From a set of 15 crystals that contain zirconium, a crystal with a formation energy of −1.6298 eV/atom, within 0.0900 eV/atom, is to be found. For this, PBEsol calculations in CP2K 2026.2 are carried out on one candidate after another. For each candidate, the mean nearest-neighbour distance has already been calculated. The values are as follows.

```
candidate           mean nearest-neighbour distance (Å)
Zr2SiGeO8 (C2)                                     1.74
Zr10Al7 (P-31m)                                    2.81
ZrPb2O6 (P-3m1)                                    2.25
Sr2ZrTiO6 (Pmm2)                                   2.09
ZrW2N3 (I4/mmm)                                    2.13
ZrHfW2Mo2 (Imm2)                                   2.82
ZrCoGe2 (P4/nmm)                                   2.56
ZrHfSe2O2 (Pmm2)                                   2.22
Zr2Si3Ge (C2)                                      2.68
Zr3V2MoSi3 (Amm2)                                  2.60
ZrHf2TaN4 (R-3m)                                   2.22
ZrTa3Si2 (Pmc2_1)                                  2.61
ZrTi2Pb3O9 (Cmmm)                                  2.10
ZrTaPb2O6 (P4/mmm)                                 2.19
CaZrTe3 (Pnma)                                     2.93
```

Earlier results for crystals that contain zirconium show that those with a larger mean nearest-neighbour distance mostly have a higher formation energy. This guides the choice of candidates.

The first crystal taken up is ZrTa3Si2, and its formation energy is found to be −0.6383 eV/atom.

The result lies above the target. Moving to a smaller mean nearest-neighbour distance, the next candidate is ZrHfSe2O2 (2.22 Å), which gives −2.2267 eV/atom.

The straight line defined by the two most recent results reaches the target at a mean nearest-neighbour distance near 2.37 Å. Accordingly, ZrPb2O6 is calculated next, its mean nearest-neighbour distance of 2.25 Å being the closest among those left. The result is −1.5877 eV/atom.

This lies within the tolerance, and the crystal is accordingly the one being looked for.